## Searching among crystals of space group Cm that contain nitrogen for a chosen bulk modulus

To find a crystal among 10 crystals of space group Cm that contain nitrogen whose bulk modulus is 53.6 GPa, within 9.0 GPa, we run MACE-MPA-0 calculations in MACE 0.3.16 for one candidate at a time.

Earlier calculations provide the volume per atom of each candidate, and we list these values here.

| candidate | volume per atom (Å³) |
|---|---|
| Ga3SbPN | 19.674 |
| Ti5Mo2C3N4 | 9.870 |
| LuY3Si6N8O6 | 11.882 |
| TaVCN | 10.193 |
| TiSiN2O | 13.200 |
| CrFeCo2N4 | 9.538 |
| Al4GaInN6 | 11.625 |
| TaV2N3 | 9.543 |
| YSc3Ga2N6 | 13.877 |
| Zr2HfSi2GeN8 | 12.001 |

Since earlier results for crystals of space group Cm that contain nitrogen show that a larger volume per atom mostly goes with a lower bulk modulus, this trend serves as a guide in the search.

1. For Ti5Mo2C3N4, the first candidate, the result is 299.0 GPa.
2. The value lies above the target, so the next candidate should have a larger volume per atom. We choose Ga3SbPN (19.674 Å³) and obtain 59.1 GPa.

Ga3SbPN meets the target with 59.1 GPa, after two runs in total.